For Ge (diamond), the thickness of a hydrogen-capped film with (110) faces is sought at which the minimum direct gap equals 0.9 eV to within 0.1 eV. The calculations use PBE in GPAW 26.7.0. The available settings are limited to 4.1, 6.1, 8.1 and 10.2 Å, and no runs can be made at other values.

A first run is made at 8.1 Å. It gives 1.1 eV. As the value is above the target and one run cannot show the direction, the next run is at 6.1 Å. The result is 1.5 eV. The direction was wrong, and so the next run is made at 10.2 Å. It yields 0.9 eV. Since this is within the tolerance, the search is closed, having taken three runs in total.